Task: find the biaxial strain in the (11-20) plane at which the band gap of Al2AsP (P3m1) reaches 1.061 eV, within 0.040 eV. Calculations with PBE+D3 in CP2K 2026.2 answer this. The available settings are -4.5, -3, -1.5 and 0 %, and nothing in between can be run.

Run one: 0 %, giving 1.667 eV.
Already at an end of the range, the first run gave a value that is too high. That leaves settings on one side only. Next is -3 %, which gives 1.085 eV.
Here the search ends, since the result is within the tolerance.